Search over biaxial strain in the (100) plane for a set mean nearest-neighbour distance of MnCuO2 (P-1)

Goal for MnCuO2 (P-1): find the biaxial strain in the (100) plane that gives a mean nearest-neighbour distance of 1.8450 Å, to within 0.0010 Å. Runs are done in VASP at the PBEsol level. Calculations are limited to -1.2, 0, +1.2 and +2.4 %.

First run at -1.2 %: 1.8361 Å. Stretching a crystal usually moves its atoms apart. With the value too low, that points to +1.2 % as the next setting. Result: 1.8537 Å. Drawing a straight line through the two latest results points to roughly 0.0 %. At 0 %, the nearest setting, the value is 1.8446 Å. Close enough to 1.8450 Å. Stopped after three runs.

All runs described above are listed below in the order they were made.

```
strain (%)	mean nearest-neighbour distance (Å)
-1.2	1.8361
1.2	1.8537
0	1.8446
```